# Finding the biaxial strain in the (001) plane that gives ZrTiPb2O6 (P4mm) its target minimum direct gap

We want the biaxial strain in the (001) plane at which the minimum direct gap of ZrTiPb2O6 (P4mm) comes to 2.02 eV, give or take 0.01 eV. Calculations with PBEsol in VASP should tell us. The settings available for runs are 0, +0.8, +1.6 and +2.4 %, and only those.

Starting point: +1.6 %, which gives 1.88 eV.

This falls short of the target, but from one run the direction is unclear. A run at +0.8 % gives 1.94 eV.

The straight line through the two most recent runs hits the target around -0.27 %. At 0 %, the nearest available setting, we get 2.03 eV.

That is inside the tolerance, so the search stops here after three runs.